## Determining the isotropic strain that yields a target shortest interatomic distance in Na3Sb (P6_3/mmc)

Calculations with PBEsol in the unnamed plane-wave code are used to find the isotropic strain at which the shortest interatomic distance of Na3Sb (P6_3/mmc) matches 3.067 Å, with a tolerance of 0.005 Å. Runs were possible at 0, +0.75, +1.5, +2.25 and +3 % only, and the discussion below is confined to these settings.

At +0.75 %, the initial calculation yields a value of 3.090 Å. At 0 %, the calculation gives 3.067 Å. This setting was selected because the preceding value was too high and because stretching the lattice lengthens the bonds. The result agrees with the target of 3.067 Å to within the tolerance, so no further runs are required.